Sought is the biaxial strain in the (111) plane at which Mg3ZnTe4 (P-43m) has an electronic permittivity of 6.40, within 0.01. Calculations with PBEsol in the unnamed plane-wave code are used. Calculations can be carried out only at 0, +1.5, +3 and +4.5 %.

The first run, at 0 %, gives 6.34. A result below the target was obtained at the very first setting, which lay at one end of the range. Only one direction was therefore left open, and +1.5 % was run next, giving 6.36. A straight line through the last two runs reaches the target at about +4.5 %. The nearest available setting is +4.5 %, which gives 6.46. A linear estimate from the last two runs puts the target near +2.7 %. At +3 %, the closest setting available, 6.40 is obtained. With this, 6.40 is matched within the tolerance after four runs, and the search is closed.